The aim is to find the pressure at which the lattice parameter c of TaGeSnC (P3m1) reaches 22.6819 Å, within 0.0040 Å. This is determined by calculations with PBEsol in GPAW 26.7.0. Runs can be carried out at 0, 2, 4 and 6 GPa and at no other settings.

At 0 GPa, the first calculation yielded 22.7659 Å. It is known that pressure usually shortens the lattice parameters. Because the current value is too high, 4 GPa was chosen next, and it yielded 22.6893 Å. This moved towards the target without reaching it. Continuing in the same direction, 6 GPa gave 22.6709 Å. No setting meets the target. The target of 22.6819 Å lies between the results for the neighbouring settings 4 GPa and 6 GPa, but neither is within the tolerance. The closest result, 22.6893 Å, was obtained with 4 GPa. Linear interpolation between the two results reaches the target at about 4.8 GPa.